TiSi2 (Fddd): finding the pressure that gives the wanted lattice parameter c

Goal: a lattice parameter c of 8.444 Å for TiSi2 (Fddd), within 0.008 Å, by adjusting the pressure. Calculations: PBEsol, ABINIT. I have 0, 4, 8 and 12 GPa to choose from when setting up runs, and nothing in between.

At 0 GPa the result is 8.506 Å. The result so far is too high. Since pressure usually shortens the lattice parameters, I moved to 4 GPa, which gives 8.450 Å. That is close enough to 8.444 Å, so I ended the search here.